**Identifying a crystal with a specified basal-plane product of resistivity and mean free path among crystals of space group P-4m2**

This section reports on a search among 9 crystals of space group P-4m2 for one with a basal-plane product of resistivity and mean free path of 7.055 ×10⁻¹⁶ Ω m², with a tolerance of 0.200 ×10⁻¹⁶ Ω m². Each candidate is calculated in turn with PBEsol in the unnamed code.

The table below records the volume per atom of the candidates, taken from earlier calculations.

| candidate | volume per atom (Å³) |
|---|---|
| In2Ag2SnSb | 24.450 |
| WGeC2 | 12.670 |
| In2Ni2SnSb | 19.622 |
| WSiC2 | 11.693 |
| MoSiC2 | 11.605 |
| Zr2CuSb3 | 21.405 |
| In2Au2SnSb | 24.384 |
| ZrTaC2 | 14.831 |
| In2Cu2SnSb | 21.389 |

Among crystals of space group P-4m2, earlier results indicate that a larger volume per atom mostly goes with a larger basal-plane product of resistivity and mean free path. The selection of candidates is guided accordingly.

The search started from WGeC2, for which the calculated basal-plane product of resistivity and mean free path is 7.604 ×10⁻¹⁶ Ω m². Since the value exceeds the target, the next candidate was chosen with a smaller volume per atom. This is WSiC2, at 11.693 Å³, and the result was 7.018 ×10⁻¹⁶ Ω m². This crystal meets the requirement, and the search is accordingly closed.